Using UPET and PET-OMat-S+D3(BJ), we search for the share of Sb replaced by P at which InAlSb2 (R3m) reaches a volume per atom of 27.035 Å³ within 0.500 Å³. Calculations are available only at the following settings: 0, 16.7, 50, 83.3 and 100 %.

Starting at 100 %, the calculation yields 22.760 Å³. Here the first result is too low, and it came from an extreme setting. That leaves settings on one side only. Taking 50 % next, we obtain 26.930 Å³. That value lies close enough to the target of 27.035 Å³, and the search stops after two runs.